At which biaxial strain in the plane normal to [001] does the volume per atom of C (graphite) reach 8.56 Å³, within 0.09 Å³? We answer this with PBEsol calculations in the unnamed code. Runs can be performed at -4.86, -3.41, 0, +1.48, +3.41, +3.61, +3.73, +4.12 and +4.9 %, but not at any intermediate setting.

The first calculation, at -4.86 %, yields 7.74 Å³. The result so far is too low. Since stretching a crystal usually gives it more volume, we move to +1.48 %, which gives 8.86 Å³. By a linear estimate the target lies near -0.22 %. The nearest setting we can use is 0 %, which gives 8.59 Å³. This lies within the tolerance, which completes the search.

Below is a summary of every run so far, listed in the order they were done.

| strain (%) | volume per atom (Å³) |
|---|---|
| -4.86 | 7.74 |
| 1.48 | 8.86 |
| 0 | 8.59 |